# Adjustment of pressure for a prescribed density of Ti3Nb2N5 (R-3m)

Calculations with PET-OMat-S in UPET 0.3.1 were used to determine the pressure at which the density of Ti3Nb2N5 (R-3m) reaches 6.666 g/cm³, within 0.010 g/cm³. No settings other than 0, 3, 6 and 12 GPa were considered in the calculations.

First, a run at 0 GPa is performed, giving 6.521 g/cm³.

The next run used 6 GPa, which gave 6.665 g/cm³. This setting was chosen on the side indicated by physics, since pressure raises the density and the preceding value was too low.

The deviation from the target is within the tolerance. The search was therefore closed.